Looking for the right mean nearest-neighbour distance among crystals with the fluorite structure

Here the goal is a mean nearest-neighbour distance of 2.54 Å, to within 0.02 Å, and the candidates are 10 crystals with the fluorite structure. Using MS2 in VASP, we calculate them one at a time. The table below gives the mean atomic mass, which is known for all candidates:

| candidate | mean atomic mass (u) |
|---|---|
| YH2 | 30.3 |
| ScH2 | 15.7 |
| AuSn2 | 144.8 |
| IrSn2 | 143.2 |
| SnF2 | 52.2 |
| CeO2 | 57.4 |
| SrH2 | 29.9 |
| ZrO2 | 41.1 |
| LaH2 | 47.0 |
| PbF2 | 81.7 |

Past results for crystals with the fluorite structure point the way, since a higher mean atomic mass in these crystals has mostly come with a larger mean nearest-neighbour distance. Our first calculation, for LaH2, gives 2.44 Å. That falls short of the target, which points to a higher mean atomic mass. The choice is CeO2, with a mean atomic mass of 57.4 u, and it comes out at 2.34 Å. The result for CeO2 moved away from the target, against the rule of thumb, so the mean atomic mass is not all that counts. The search goes on. Since the value falls short, we look for a higher mean atomic mass and choose PbF2, with 81.7 u. Its result is 2.53 Å. This is the crystal we were looking for.